## Matching a target minimum optical phonon frequency in SiC (zinc blende) by varying the biaxial strain in the (111) plane

The biaxial strain in the (111) plane is sought at which the minimum optical phonon frequency of SiC (zinc blende) reaches 735 cm⁻¹, within 3 cm⁻¹. This is answered by calculations with PBE in Quantum ESPRESSO. Available settings: -2, -1, +1 and +2 %. No other settings can be run.

The search is started at -2 %. The result is 792 cm⁻¹.

Too high a value was returned by the first run. That run had been made at an extreme setting. For this reason the remaining candidates all lie on one side, and -1 % is taken next. The result is 784 cm⁻¹.

Moving on in the same direction, +1 % is tried. It gives 756 cm⁻¹.

By a linear estimate, about +2.5 % is needed. This is rounded to +2 %. There, 735 cm⁻¹ is obtained.

This is within the tolerance, and the search ends.

A summary of every run is given in the following table, in the order of calculation.

| strain (%) | min. optical phonon at Γ (cm⁻¹) |
|---|---|
| -2 | 792 |
| -1 | 784 |
| 1 | 756 |
| 2 | 735 |